We ask which of 8 films with (110) faces that contain nickel has a maximum atomic spin moment of 3.82 μB, within 0.10 μB. The maximum atomic spin moment is calculated with WC in FLEUR MaX-R8.1, one candidate at a time. The geometries were taken from an earlier relaxation with PBE.

For each candidate, the table below lists the density of states near the Fermi level obtained in earlier calculations.

| candidate | crystal structure | film | DOS within 0.2 eV of the Fermi level (states/eV per atom) |
|---|---|---|---|
| Al2FeNi3(110) | – | 12 Å, Fe at the surface | 0.67 |
| Ni2CuIr(110) | Pmmm | 8.5 Å | 1.53 |
| MnFeNi(110) | – | 8 Å, Fe at the surface | 1.17 |
| NiPdPt2(110) | Pmmm | 8.9 Å | 1.73 |
| Ni2Pd7(110) | – | 12 Å, Ni at the surface | 1.75 |
| MnFeNi2(110) | P4/mmm | 7.4 Å | 0.91 |
| MnNi2(110) | – | 8 Å, Ni at the surface | 1.18 |
| FeNi(110) | P4/mmm | 8.9 Å | 0.91 |

Among films with (110) faces that contain nickel, a higher density of states near the Fermi level has mostly gone together with a smaller maximum atomic spin moment in earlier results, and the search makes use of this.

The search starts with Ni2Pd7(110), whose maximum atomic spin moment is found to be 1.01 μB. That falls short of the target, which points to a lower density of states near the Fermi level. The next candidate is MnFeNi2(110) (0.91 states/eV per atom), and it yields 3.85 μB. This crystal is therefore the one being looked for, and the search stops.